# Searching crystals of space group Imm2 that contain bromine for a given band gap

This section looks for one among 10 crystals of space group Imm2 that contain bromine with a band gap of 0.66 eV, within 0.03 eV. Candidates are calculated one at a time with PBEsol in GPAW. Earlier calculations give the formation energy for every candidate. They are listed below.

| candidate | formation energy (eV/atom) |
|---|---|
| K2OsBr2Cl4 | -1.1566 |
| CsRbPdBrCl5 | -1.2589 |
| CsRbTl2BrCl5 | -1.3314 |
| CsRbGa2BrCl5 | -1.4484 |
| CsRbSnIBr5 | -1.3500 |
| Cs2SnI4Br2 | -1.2357 |
| Ag5IBrCl3 | -0.3796 |
| CsRbPdBr5F | -1.2991 |
| CsKAgBiI5Br | -1.0330 |
| CsRbPdBr5Cl | -1.1836 |

Earlier results for crystals of space group Imm2 that contain bromine show that those with a higher formation energy mostly have a smaller band gap. This guides the choice.

First, CsRbPdBr5Cl is calculated. The result is 0.45 eV. The value is too low. So the search moves to a lower formation energy. The next candidate is CsRbSnIBr5 (-1.3500 eV/atom), which gives 0.77 eV. By a linear estimate, the target needs a formation energy of about -1.2928 eV/atom. Among the remaining crystals, CsRbPdBr5F is closest (-1.2991 eV/atom). It gives 0.53 eV. Since this is too low, CsRbTl2BrCl5 is chosen next. Its formation energy, -1.3314 eV/atom, is lower. It gives 0.64 eV. The value is close enough to 0.66 eV. This crystal is therefore the answer.